Following the Fermi velocity of TiNiSi2 (P4/mmm) as the strain along [001] under uniaxial stress changes, up to the target value

Using PBEsol in CP2K 2026.2, we look for the strain along [001] under uniaxial stress that brings the Fermi velocity of TiNiSi2 (P4/mmm) to 4.084 ×10⁵ m/s, within 0.009 ×10⁵ m/s. Now, runs can be done at 0, +1, +2 and +3 %, but not at any other setting.

Beginning at 0 %, the result is 4.197 ×10⁵ m/s. The first run lay at the limit of the available settings, and its value is too high. Of the settings left, +2 % is taken next. The result is 4.079 ×10⁵ m/s. This lands close enough to 4.084 ×10⁵ m/s, so we are done after two runs.